To find the biaxial strain in the (001) plane that brings the mean nearest-neighbour distance of InN (zinc blende) to 2.1702 Å (within 0.0010 Å), I ran a series of PBE+D3(BJ) calculations with CP2K. The settings available are -3, -2, -1 and 0 %. No other values can be run.

A first calculation at 0 % comes out at 2.1819 Å.

At this point the result is too high. The physics helps here: stretching a crystal usually moves its atoms apart. So −2 % is the sensible next step, and it returns 2.1721 Å.

We moved toward the target but didn't reach it, so I continued to −3 %, which gives 2.1671 Å.

Neither −3 % nor −2 % is within the tolerance, although the target of 2.1702 Å sits between their results and no setting lies between them. The closest result belongs to −2 %: 2.1721 Å. A linear estimate places the target at about −2.4 %.

The table below lists every run from above in the order it was carried out.

| strain (%) | mean nearest-neighbour distance (Å) |
|---|---|
| 0 | 2.1819 |
| −2 | 2.1721 |
| −3 | 2.1671 |